Search over strain along [010] under uniaxial stress for the target transverse strain of TiSi2 (Fddd)

For TiSi2 (Fddd), we vary the strain along [010] under uniaxial stress and calculate the transverse strain with PBEsol in VASP until it meets -0.04 %, within 0.01 %. Our setup supports runs at -1.5, -0.75, +0.75 and +1.5 % only.

The search begins at -1.5 %, with a result of 0.10 %.

The value so far is too high. Since a crystal that is stretched in one direction usually shrinks across it, the search moves to -0.75 %, which gives 0.05 %.

From a linear estimate on the last two points, the target lies at about +0.60 %. The run at the nearest setting, +0.75 %, gives -0.04 %.

The result matches the target of -0.04 % within the tolerance, and the search stops after three runs.